This exercise looks for an effective hole mass of 0.68 mₑ, within 0.10 mₑ, among 14 crystals that contain gallium. Candidates are run one after the other with PBEsol in VASP 6.6.1.

Earlier calculations give the minimum direct gap for every candidate. These values are collected in the following table.

<table>
<tr><th>candidate</th><th>structure</th><th>minimum direct gap (eV)</th></tr>
<tr><td>Al6GaAs7</td><td>I-4m2</td><td>1.34</td></tr>
<tr><td>GaSnBO4</td><td>Pnma</td><td>3.02</td></tr>
<tr><td>GaAlSb2</td><td>Pmc2_1</td><td>0.44</td></tr>
<tr><td>MgScGaSnN4</td><td>Pm</td><td>1.22</td></tr>
<tr><td>Ga2InN3</td><td>C222_1</td><td>0.76</td></tr>
<tr><td>Al2Ga5InAs8</td><td>Cm</td><td>0.35</td></tr>
<tr><td>YAl2Ga5O12</td><td>R3</td><td>3.25</td></tr>
<tr><td>Na2AlGaO4</td><td>Pc</td><td>3.43</td></tr>
<tr><td>Mg2AlGa3O8</td><td>R-3m</td><td>3.48</td></tr>
<tr><td>Li3GaO3</td><td>R32</td><td>2.20</td></tr>
<tr><td>Ga2AsCl</td><td>Pmn2_1</td><td>0.97</td></tr>
<tr><td>AlGaInN3</td><td>P2_1</td><td>1.67</td></tr>
<tr><td>Ga5SbAs2P2</td><td>Cm</td><td>0.49</td></tr>
<tr><td>AlGa2BN4</td><td>R3m</td><td>2.87</td></tr>
</table>

Earlier results for crystals that contain gallium suggest a rule. Those with a larger minimum direct gap mostly show a larger effective hole mass, and this steers the choice. The search begins with Ga2InN3, which gives 0.25 mₑ. We need a higher value and therefore a larger minimum direct gap. The next candidate, MgScGaSnN4 (1.22 eV), yields 0.69 mₑ. With this result the target of 0.68 mₑ is met, and the search among the crystals is complete.